## Band gap of In2SeS (single layer) as a function of biaxial strain in its plane: locating a target value

The aim is to find the biaxial strain in its plane at which the band gap of In2SeS (single layer) reaches 1.9 eV, to within 0.1 eV. This is answered with r2SCAN+D4 calculations in VASP. Each structure had already been relaxed with PBEsol, and these calculations were performed on the resulting geometries. It should be borne in mind that the workflow permits runs at -1.2, 0, +1.2 and +2.4 % alone.

The search begins at 0 %, where the value is 2.3 eV.

The value is too high. With only one point there is no indication of direction, so a second run follows at +1.2 %, giving 2.1 eV.

Fitting a straight line to the last two results puts the target at roughly +2.4 %. The closest setting that can be used is +2.4 %, and it gives 1.9 eV.

That lies within tolerance of the target of 1.9 eV, and the search stops after three runs.

A summary of the runs, in the order in which they were undertaken, is given in the following table.

| strain (%) | band gap (eV) |
|---|---|
| 0 | 2.3 |
| 1.2 | 2.1 |
| 2.4 | 1.9 |